This search targets an in-plane stress of −0.78 GPa (within 0.10 GPa) for ZnIn2Se4 (I-4), varying the biaxial strain in the (001) plane. All runs use PBEsol in the unnamed code. Runs can be performed at -2, -1, +1 and +2 %, but not at any intermediate setting.

Our first run is at +1 % and gives 0.48 GPa. Given that more stretching needs more tensile stress, we step from a result that is too high to −1 %. There we find −0.54 GPa.

Not far enough yet. Continuing to −2 % gives −1.14 GPa. The target of −0.78 GPa lies between the results for −2 % and −1 %, which are neighbouring settings, but neither is within the tolerance. The closest is −1 %, with −0.54 GPa. A straight line between the two results reaches the target at about −1.4 %.